Exercise: tuning the minimum direct gap of SiO2 (C2) through the biaxial strain in the (001) plane

The minimum direct gap of SiO2 (C2) depends on the biaxial strain in the (001) plane. We look for the biaxial strain in the (001) plane at which it equals 5.543 eV, within 0.010 eV. All runs use PBE in GPAW 26.7.0. Runs are possible only at the settings -1.5, -0.75, 0, +0.75 and +1.5 %.

The first run is at 0 %. It gives 5.670 eV.

This is too high. One run alone does not tell us which way to go, so we try −0.75 %. It gives 5.715 eV.

We draw a straight line through the last two results. It meets the target near +2.12 %. We run at +1.5 %, the closest setting, and get 5.549 eV.

This lies within the tolerance, so we are done.